GaGe2SbTe5 (P3m1): adjusting biaxial strain in the (0001) plane to reach a required mean nearest-neighbour distance

At which biaxial strain in the (0001) plane does the mean nearest-neighbour distance of GaGe2SbTe5 (P3m1) reach 2.910 Å, within 0.003 Å? This is answered by calculations with rev-vdW-DF2 in Quantum ESPRESSO. The admissible settings are -3, -1.5, 0, +1.5 and +3 %, and no values between them are computed.

The search starts at +1.5 %. The result there is 2.942 Å.

The current value is too high, and stretching a crystal usually moves its atoms apart. Accordingly, -1.5 % is chosen next. It gives 2.910 Å.

Since this value is within the tolerance, no further run is needed. In total, the search took two runs.